Finding the biaxial strain in its plane that gives WS2 (single layer) a chosen maximum zone-centre phonon frequency without LO shift

Goal: a maximum zone-centre phonon frequency without LO shift of 436.5 cm⁻¹ for WS2 (single layer), within 0.6 cm⁻¹, by choosing the biaxial strain in its plane. Method: r2SCAN, run in GPAW. Only the settings -0.75, 0, +0.75 and +1.5 % are open to us.

At +0.75 %, the first run yields 432.4 cm⁻¹. We are below the target. To learn the direction, a second run is needed. At +1.5 % it gives 428.2 cm⁻¹. The last two runs define a straight line. That line hits the target at roughly +0.02 %. The run at 0 %, the nearest setting, gives 436.4 cm⁻¹. That result is close enough to the target of 436.5 cm⁻¹. The search stops here.